I look for an elastic constant C11 of 157.0 GPa, within 3.0 GPa, among 8 crystals of space group P-4m2. The calculations are done with HSE06 in the unnamed code, one crystal at a time.

The table below lists the mean nearest-neighbour distance of every candidate, taken from earlier calculations.

\begin{tabular}{lr}
\hline
candidate & mean nearest-neighbour distance (Å) \\
\hline
MgCdS2 & 2.478 \\
Al3CuP2Te2 & 2.465 \\
MgCdTe2 & 2.810 \\
MgCdSe2 & 2.600 \\
Al3CuP2S2 & 2.323 \\
Zn2SeO & 2.184 \\
Cd2SeO & 2.384 \\
Al3CuP2Se2 & 2.389 \\
\hline
\end{tabular}

Earlier results for crystals of space group P-4m2 show that those with a larger mean nearest-neighbour distance mostly have a lower elastic constant C11. I use this to guide my choice.

To begin, I calculate MgCdTe2 and obtain an elastic constant C11 of 61.0 GPa. The result is too low. The next candidate should have a smaller mean nearest-neighbour distance, so I take Al3CuP2S2, with 2.323 Å, and obtain 157.9 GPa. This is close enough to the target of 157.0 GPa, so I stop here with this crystal after two runs.